**Candidate search for a given minimum direct gap among crystals of space group Cm**

Among 13 crystals of space group Cm, one with a minimum direct gap of 1.013 eV ± 0.100 eV is sought. Each candidate is calculated in turn, using PBE in VASP 6.6.1. The volume per atom of each candidate is known from earlier calculations:

| candidate | volume per atom (Å³) |
|---|---|
| CuAg2TeS3Br | 24.44 |
| Al2B3N5 | 8.93 |
| YGaIn2N4 | 15.52 |
| YScAl2N4 | 11.16 |
| GaAlAs2 | 23.65 |
| Rb6ScAlO6 | 21.58 |
| Si5Ge7 | 22.23 |
| Zn2CdHgTe4 | 32.92 |
| Mg2Zn3Te4S | 29.11 |
| YGa2InN4 | 12.29 |
| SrZrO3 | 15.44 |
| CaZn3O4 | 13.65 |
| Al2WSnO8 | 12.22 |

The choice relies on earlier results for crystals of space group Cm: where the volume per atom is larger, the minimum direct gap is mostly smaller.

Candidate 1, Si5Ge7: minimum direct gap 0.386 eV. That is too low. Next comes a crystal with a smaller volume per atom: SrZrO3, at 15.44 Å³. It gives 3.684 eV. From a straight line through the last two points, the target corresponds to a volume per atom of about 20.94 Å³. Rb6ScAlO6, at 21.58 Å³, comes nearest among those left and yields 2.516 eV. No remaining candidate has a volume per atom between 21.58 Å³ and 22.23 Å³, the range implied by the results so far and by the search rule. The search therefore ends without a match. Closest value: 0.386 eV, for Si5Ge7.